Calculations with PET-OMAD-S in UPET 0.3.1 were run on 13 crystals of four elements, one at a time, to find one whose longitudinal speed of sound reached 6.505 km/s within 0.100 km/s. The mean nearest-neighbour distance of each candidate was already known from earlier calculations:

| candidate | structure | mean nearest-neighbour distance (Å) |
|---|---|---|
| K3LaY2Te6 | C2/m | 3.176 |
| Sc4GaInN6 | Cm | 2.191 |
| SrCaCd4P4 | C2/m | 2.680 |
| InTlSeS | P4/mmm | 2.859 |
| Ta2Nb2VN5 | C2/m | 2.134 |
| Al3In3AsP5 | Cm | 2.420 |
| AlGaInAs3 | Cm | 2.481 |
| Mg4Cu4Sn3Sb | P-43m | 2.662 |
| TaW5CN5 | P3m1 | 2.121 |
| CdCu2SnSe4 | Aem2 | 2.423 |
| Ga2In2SbP3 | Amm2 | 2.458 |
| Zr2Hf2CN3 | Cm | 2.251 |
| Ga2In2Sb3P | Cmm2 | 2.556 |

Previous results for crystals of four elements had shown that the longitudinal speed of sound was mostly lower where the mean nearest-neighbour distance was larger. This was used to pick candidates.

The search began with Al3In3AsP5. Result: 5.438 km/s. Result too low. Moved to a smaller mean nearest-neighbour distance with Sc4GaInN6 (2.191 Å): 7.948 km/s. The last two results, joined by a straight line, placed the target near a mean nearest-neighbour distance of 2.323 Å. The nearest candidate left, Zr2Hf2CN3 at 2.251 Å, was run next and gave 6.509 km/s. That matched the target of 6.505 km/s within the tolerance, and the search among crystals stopped here.